Among 10 crystals that contain calcium, one is sought whose density of states near the Fermi level equals 0.661 states/eV per atom to within 0.020 states/eV per atom. Candidates are calculated one by one with revPBE in SIESTA.

The table gives the known mean atomic mass for every candidate.

| candidate | mean atomic mass (u) |
|---|---|
| CaHg (CsCl type) | 120.3 |
| Ca2NbRuO6 (I4/m) | 37.0 |
| BaCaNb2O6 (Amm2) | 45.9 |
| CaTl3 (Cu3Au type) | 163.3 |
| Ca2CdGe (Fmmm) | 66.3 |
| SrCaRu2O6 (Imm2) | 42.6 |
| Sr3Ca (Cu3Au type) | 75.7 |
| CaGa2 (P6/mmm) | 59.8 |
| CaPb3 (Cu3Au type) | 165.4 |
| CaSi2 (R-3m) | 32.1 |

The choice is guided by earlier results for crystals that contain calcium. In these, a higher mean atomic mass mostly accompanies a higher density of states near the Fermi level.

The search starts with BaCaNb2O6, which gives 0.271 states/eV per atom.

A value below the target calls for a higher mean atomic mass. The choice is CaHg, whose mean atomic mass is 120.3 u, and its result is 0.557 states/eV per atom.

Joining the last two results by a straight line gives a mean atomic mass of about 147.4 u for the target. CaTl3, whose mean atomic mass is 163.3 u, is the nearest remaining choice and gives 0.648 states/eV per atom.

This is the crystal sought. The search ends after three runs.